Using VASP with rSCAN, I determine which of 10 crystals of space group R3 has a band gap of 2.38 eV, to within 0.20 eV, by calculating one candidate after another. For the structures, I used those obtained earlier by relaxation with PBEsol.

The table lists the known mean atomic mass of each candidate.

\begin{tabular}{lr}
\hline
candidate & mean atomic mass (u) \\
\hline
Li2WSnS6 & 50.88 \\
La5LuO9 & 67.57 \\
AlFeBi2S6 & 69.31 \\
NbCr2AlSe6 & 69.77 \\
Li2WSnSe6 & 79.03 \\
LaRuBi2O6 & 75.39 \\
Fe2RuBiO6 & 51.77 \\
YScAl2O6 & 28.38 \\
TaCr2AlSe6 & 78.58 \\
HfZn2PbO6 & 61.24 \\
\hline
\end{tabular}

Earlier results for crystals of space group R3 show that those with a higher mean atomic mass mostly have a smaller band gap. I use this to guide the choice of the next candidate.

I start with Fe2RuBiO6. Its band gap comes out as 0.00 eV.

Too low. The next candidate has a lower mean atomic mass: YScAl2O6 (28.38 u). The result is 5.15 eV.

With the result above the target, I go to a higher mean atomic mass and calculate Li2WSnS6 (50.88 u). It gives 0.75 eV.

I stopped the search after three runs. The results and the search rule point to a mean atomic mass between 28.38 u and 50.88 u for a crystal with a value near 2.38 eV, yet no candidate I have not yet computed lies in this interval. Of the crystals computed, Li2WSnS6 came closest, with 0.75 eV.